The aim was to find the biaxial strain in its plane for which the band gap of WMoS4 (single layer) equals 1.4 eV to within 0.1 eV. To this end, PBEsol calculations were run with GPAW 26.7.0. For this search, computations are limited to the settings 0, +1, +2 and +4 %.

Initially, 0 % was used, and 1.8 eV was obtained.

A value above the target was obtained in the first run, which used a setting at one end of the range. The search is therefore continued on the one remaining side, with +2 %. The result is 1.4 eV. This lies within the tolerance, and the search is ended.